Runs with r2SCAN in VASP were made to find the biaxial strain in the (001) plane at which Fe (bcc) had a maximum atomic spin moment of 2.445 μB, within 0.008 μB. Before these calculations, the structures had been relaxed with LDA. Only the settings -1.6, -0.8, 0, +0.8 and +1.6 % were available for the runs.

At +0.8 %, the first run gave 2.490 μB.

The result was too high. With only one point, the direction was unknown, so -0.8 % was tried next, and it gave 2.377 μB.

A straight line through the last two runs reached the target at about +0.16 %. The nearest setting available was 0 %, which gave 2.443 μB.

The target was reached at 0 %, with 2.443 μB, after three runs.